This section records a search among 9 crystals that contain aluminium for one with a bulk modulus of 60.6 GPa, with a tolerance of 4.0 GPa. Candidates are calculated one after another with PET-OMAD-S using UPET 0.3.1.

Values of the formation energy for all candidates, obtained in earlier calculations, are collected in the table below.

| candidate | formation energy (eV/atom) |
|---|---|
| Sc4AlN5 (I4/m) | −1.88 |
| Al6Ga4InBSb12 (Cm) | −0.05 |
| AlGaSbAs (C2/m) | 0.01 |
| LaAlGe (I4_1md) | −0.65 |
| Al3In3AsP5 (Cm) | −0.35 |
| GaAlSb2 (I-42d) | −0.12 |
| Sc3Al2GaN6 (R3) | −1.41 |
| AlInBiAs (R3m) | −0.07 |
| AlGa6Sb2As5 (Cm) | −0.25 |

Previous work on crystals that contain aluminium shows that a higher formation energy usually goes with a lower bulk modulus. Within crystals that contain aluminium, this serves as a guide when choosing which candidate to calculate.

The first calculation, for LaAlGe, yields 73.3 GPa. Too high, so the search moves to a higher formation energy. Al3In3AsP5, at −0.35 eV/atom, yields 70.7 GPa. This is too high, so the next candidate has a higher formation energy: AlGa6Sb2As5, with −0.25 eV/atom. It gives 58.3 GPa. This is the crystal sought, as its value is close enough to 60.6 GPa.